Which of these 9 crystals that contain sulfur reaches a minimum direct gap of 2.573 eV, within 0.090 eV? We find out by running HSE06@PBE in GPAW on one candidate after another. The geometries come from an earlier relaxation with PBEsol. Here are the candidates with their known mean atomic mass:

| candidate | mean atomic mass (u) |
|---|---|
| Ba2S3 (I4_1md) | 74.2 |
| MgZn5S6 (R3) | 45.3 |
| BeCd2HgS4 (Pmm2) | 70.3 |
| CaLa2S4 (I-42d) | 63.7 |
| BaPbC2S2N2Cl2 (Pm) | 53.2 |
| Na6S5O (P31m) | 26.2 |
| Ge3Sn3Te3SeS2 (Cm) | 91.7 |
| ZnCd3Se2S2 (Pm) | 78.1 |
| InAuS3 (C2/c) | 81.6 |

For crystals that contain sulfur, earlier results suggest a simple rule: a higher mean atomic mass mostly means a smaller minimum direct gap. We follow it here.

1. Our first calculation, for CaLa2S4, gives 3.222 eV.
2. That is too high, so next we take a crystal with a higher mean atomic mass: Ba2S3, whose mean atomic mass is 74.2 u. It gives 2.550 eV.

So this is the crystal we wanted, and the search ends here.